### Tuning the lattice parameter a of CdHgSeS (R3m) through the share of S replaced by Te

The question was what share of S replaced by Te brings the lattice parameter a of CdHgSeS (R3m) to 4.35 Å, give or take 0.01 Å. I searched for the answer with PBEsol in Quantum ESPRESSO 7.5. The settings available to me are 0, 25, 50, 75 and 100 %, and nothing in between.

At 75 %, the first result was 4.42 Å. That is too high, and from one run I couldn't tell which way to go, so I tried 100 % next. It gave 4.47 Å. Following a straight line through the last two results, I expected the target near 40 %. So I tried 50 %, the nearest setting, and got 4.35 Å. With 4.35 Å at 50 %, the target of 4.35 Å is met. Altogether that was three runs.